At which biaxial strain in the (0001) plane does the in-plane stress of V2AlC (P6_3/mmc) reach -7.82 GPa, within 0.70 GPa? To answer this, calculations with PBE in VASP are run at several settings. In answering it, we can draw only on calculations at -2, -1, +1 and +2 %, the settings at which runs are possible.

At -1 %, the initial run gives a value of -3.62 GPa.

The result up to this point is too high. It is known that more stretching needs more tensile stress, so the setting has to be shifted accordingly, and with -2 % the calculation gives -7.60 GPa.

This lies within the tolerance of the target, so the search ends here.